Which of 12 crystals that contain titanium has a volume per atom of 13.518 Å³, within 0.100 Å³? The volume per atom is calculated for one candidate at a time with PBEsol+U in the unnamed plane-wave code. For each candidate the mean atomic mass is known beforehand:

| candidate | structure | mean atomic mass (u) |
|---|---|---|
| Zr2HfTiSe8 | P-4m2 | 86.71 |
| Ba2TiSnO6 | Fm-3m | 53.72 |
| TiSiO4 | Cmmm | 23.32 |
| TiO2 | rutile | 26.62 |
| Ba2HfTiO6 | P4/mmm | 59.70 |
| TiWO5 | Amm2 | 44.53 |
| BaSrZrTiO6 | F-43m | 46.00 |
| MgTi2GeO6 | R3 | 28.87 |
| MgTiGeSnO6 | R3 | 35.95 |
| NaLuTi2O6 | Amm2 | 38.97 |
| HfTiPb2O6 | P4mm | 73.68 |
| BaSrHfTiO6 | Pmmm | 54.73 |

The choice is guided by earlier results for crystals that contain titanium, in which the volume per atom is mostly larger where the mean atomic mass is higher. For TiWO5, the first candidate, the volume per atom comes out as 12.970 Å³. Too low, so the search turns to a higher mean atomic mass, choosing BaSrZrTiO6 (46.00 u), which gives 13.232 Å³. To raise the result, Ba2TiSnO6, with a higher mean atomic mass of 53.72 u, is calculated next: 13.279 Å³. Since the value is too low, BaSrHfTiO6 follows, with its higher mean atomic mass of 54.73 u. The result is 13.152 Å³. BaSrHfTiO6 moves the result away from the target, so more than mean atomic mass matters. To raise the result, Ba2HfTiO6, with a higher mean atomic mass of 59.70 u, is calculated next: 13.511 Å³. This crystal is therefore the one sought, and the search ends.